Finding the right effective hole mass among crystals of space group P3m1

We search 12 crystals of space group P3m1 for an effective hole mass of 3.8 mₑ, within 0.1 mₑ, calculating one candidate after another with PBEsol as implemented in SIESTA 5.4.2. Before these calculations, all structures were relaxed with r2SCAN.

Earlier calculations give the band gap of each candidate, as listed below.

\begin{tabular}{lr}
\hline
candidate & band gap (eV) \\
\hline
Si3SnO8 & 3.3 \\
MgCd2Hg3S6 & 0.4 \\
Al2Ga6AsP7 & 1.2 \\
GaAlAs2 & 1.0 \\
ZrSi3C4 & 0.7 \\
La2YSc3O9 & 3.0 \\
MgZn7Se2S6 & 1.7 \\
Sc2AlGaN4 & 2.7 \\
Pb2SeS & 1.2 \\
Hg2Pb4SeS5 & 0.5 \\
MgZnO2 & 2.4 \\
Mg4Hg2SeS5 & 0.6 \\
\hline
\end{tabular}

Among crystals of space group P3m1, earlier results indicate that the band gap and the effective hole mass tend to rise together. This is used to guide the choice. The search opens with Hg2Pb4SeS5, and its effective hole mass is 0.9 mₑ. With the result below the target, we try La2YSc3O9, whose band gap of 3.0 eV is larger. Its result is 3.8 mₑ. That settles it: this is the crystal the search set out to find.